The task is to find the share of O replaced by S at which the mean nearest-neighbour distance of NaO (P-62m) reaches 2.50 Å, within 0.03 Å. We answer this with PBEsol calculations in VASP. Calculations are available only at the following settings: 0, 16.7, 66.7, 83.3 and 100 %.

The first run, at 83.3 %, gives 2.27 Å.

This is below the target, and one run does not show which way to go, so a second run is made at 16.7 %. It gives 1.95 Å.

Since the last step went the wrong way, we switch to 100 % and get 2.50 Å.

That is close enough to 2.50 Å to fall within the tolerance, and the search stops after three runs.

The runs from this workflow are gathered in the table below, in the order of execution.

| share replaced (%) | mean nearest-neighbour distance (Å) |
|---|---|
| 83.3 | 2.27 |
| 16.7 | 1.95 |
| 100 | 2.50 |